Calculations with r2SCAN in VASP were used to find the strain along [001] under uniaxial stress at which Nb2CN (P4/nmm) attains a density of 8.059 g/cm³, within 0.008 g/cm³. Results can be obtained at -2.4, -1.6, -0.8 and 0 %, and at no other settings.

The search was begun at 0 %, where 7.994 g/cm³ was obtained. Because stretching a crystal usually lowers its density, a value that is too low indicates on which side the next setting should lie. Accordingly, −1.6 % was tried, with a result of 8.081 g/cm³. With the target enclosed by the runs at −1.6 % and 0 %, the setting −0.8 % was chosen in between. It yielded 8.039 g/cm³. The search ended without a suitable setting. The target of 8.059 g/cm³ lies between the results for the neighbouring settings −1.6 % and −0.8 %, but neither is within the tolerance. The closer of the two is −0.8 %, with 8.039 g/cm³, and a straight line between the two results reaches the target at about −1.18 %.

In the following table, each run is listed in the order of its execution.

<table>
<tr><th>strain (%)</th><th>density (g/cm³)</th></tr>
<tr><td>0</td><td>7.994</td></tr>
<tr><td>−1.6</td><td>8.081</td></tr>
<tr><td>−0.8</td><td>8.039</td></tr>
</table>